Aim: find the biaxial strain in the (100) plane at which the volume per atom of Fe7Ni (Pmmm) reaches 11.35 Å³, within 0.02 Å³. Calculations with PET-OMat-S in UPET answer this. Runs are possible only at -2, -1, 0, +1 and +2 %.

Run 1 is at 0 %. It gives 11.51 Å³.

The value is too high. We know that stretching a crystal usually gives it more volume. So we move to -1 %. The result is 11.43 Å³.

Drawing a straight line through the last two results points to about -2.0 %. The next run is at -2 %, the nearest possible. It gives 11.35 Å³.

The result is close enough to the target. No further run is needed.

The runs are collected in the table below. The order is that of execution.

\begin{tabular}{lr}
\hline
strain (\%) & volume per atom (Å³) \\
\hline
0 & 11.51 \\
-1 & 11.43 \\
-2 & 11.35 \\
\hline
\end{tabular}